Among 11 crystals of space group P6/mmm, I wanted one with a maximum zone-centre phonon frequency without LO shift of 231.73 cm⁻¹, to within 10.00 cm⁻¹. The maximum zone-centre phonon frequency without LO shift was calculated with PBEsol in VASP 6.6.1 for one candidate at a time. From earlier calculations I have the mean nearest-neighbour distance for every candidate:

```
candidate  mean nearest-neighbour distance (Å)
Nb                                       2.650
Li3As                                    2.516
SrSi2                                    2.673
Li2La                                    3.096
In2Ni3Sb                                 2.600
HfP2                                     2.524
TaAl2                                    2.643
LaSi2                                    2.647
ThZn2                                    2.778
FeB2                                     1.900
YCu5                                     2.535
```

In earlier results for crystals of space group P6/mmm, the maximum zone-centre phonon frequency without LO shift is mostly lower when the mean nearest-neighbour distance is larger. This trend guides the choice.

The first candidate is FeB2, and its maximum zone-centre phonon frequency without LO shift comes out as 802.38 cm⁻¹. That is too high, so next is a crystal with a larger mean nearest-neighbour distance: ThZn2, with 2.778 Å. It gives 194.67 cm⁻¹. Linear estimate: mean nearest-neighbour distance of about 2.724 Å. Nearest candidate left: SrSi2 (2.673 Å), result 416.74 cm⁻¹. After three runs, the search ends without a match. Going by the results so far and the rule I used to pick candidates, the crystal I am after should have a mean nearest-neighbour distance between 2.673 Å and 2.778 Å, but none of the untried candidates falls in that range. The closest I got was ThZn2, at 194.67 cm⁻¹.